# Which biaxial strain in the (0001) plane gives BN (P-6m2) the band gap we want?

Here the task is to tune the biaxial strain in the (0001) plane until the band gap of BN (P-6m2) is 5.797 eV, within 0.010 eV. The runs are done with G0W0@PBE in ABINIT 10.8.3. The structures used here come from an earlier relaxation with rev-vdW-DF2. The available runs cover 0, +1, +2 and +3 %, and no other settings.

The calculation at +1 % comes out at 5.715 eV. That is too low. One run does not show which way to go, so the second run is at 0 %. It gives 5.802 eV.

That meets the target of 5.797 eV within the tolerance, and the search ends. For exactly 5.797 eV, interpolating between the runs gives a setting of about +0.06 %.